At which strain along [001] under uniaxial stress does the volume per atom of Si9Sn (I-4m2) come to 21.521 Å³, within 0.009 Å³? Calculations with PET-MAD-S 1.6 in UPET 0.3.1 are used to answer this. Only the settings -1, -0.5, 0, +0.5 and +1 % were available for the runs.

At 0 %, the first run yields 21.448 Å³. It is known that stretching a crystal usually gives it more volume. With the current value too low, this points to +0.5 %, and the result there is 21.498 Å³. Moving in the right direction but falling short, the search continues at +1 %, which gives 21.541 Å³. No available setting reaches the target of 21.521 Å³ within the tolerance. It lies between the results for the neighbouring settings +0.5 % and +1 %, but neither comes close enough. The closest is +1 %, with 21.541 Å³, and a straight line between the two results reaches 21.521 Å³ at about +0.77 %.